Search over biaxial strain in the (0001) plane for Bi5AsTe3Se3 (P3m1), target volume per atom 30.296 Å³ within 0.020 Å³, using SevenNet-0+D3(BJ) in SevenNet. Runs are possible only at 0, +1, +2 and +3 %.

First run at +2 %: 30.464 Å³. Stretching a crystal usually gives it more volume. With the value too high, this points to +1 %, which gives 30.288 Å³. This lies within tolerance. No further runs are needed.